## Biaxial strain in the (0001) plane needed for Ti3SiB2 (P6_3/mmc) to reach a target mean nearest-neighbour distance

The objective was a mean nearest-neighbour distance of 2.2885 Å (tolerance 0.0010 Å) for Ti3SiB2 (P6_3/mmc), adjusted through the biaxial strain in the (0001) plane. Runs were done in GPAW 26.7.0 with PBE. The available runs covered -1.6, -0.8, 0, +0.8 and +1.6 %, and nothing in between or beyond.

The first run, at 0 %, gave 2.2985 Å. Because stretching a crystal usually moves its atoms apart, and because the value so far was too high, the search continued with -0.8 %. This run gave 2.2934 Å.

The last two runs, joined by a straight line, indicated about -1.57 %. At -1.6 %, the closest available, the result was 2.2879 Å. This satisfied the target value, 2.2885 Å, within the tolerance. The search was stopped after three runs.